### Finding the pressure that gives ScZnAlC2 (P-4m2) a target lattice parameter c

For ScZnAlC2 (P-4m2), the pressure is varied until the lattice parameter c reaches 4.8501 Å within 0.0100 Å. All runs use MACE-MPA-0 in MACE. Calculations can be performed at 0, 4, 8 and 12 GPa only.

The search starts at 0 GPa, where the result is 4.9451 Å.

It is known that pressure usually shortens the lattice parameters. As the value so far is too high, 8 GPa is the appropriate next setting. It yields 4.8114 Å.

From the last two runs, a linear estimate places the target at about 5.7 GPa. At 4 GPa, the nearest setting available, the result is 4.8730 Å.

Between 4 GPa and 8 GPa the result passes the target of 4.8501 Å, but both values stay outside the tolerance and no further setting is available. The best result is 4.8730 Å, at 4 GPa. A straight line through the two results reaches the target at about 5.5 GPa.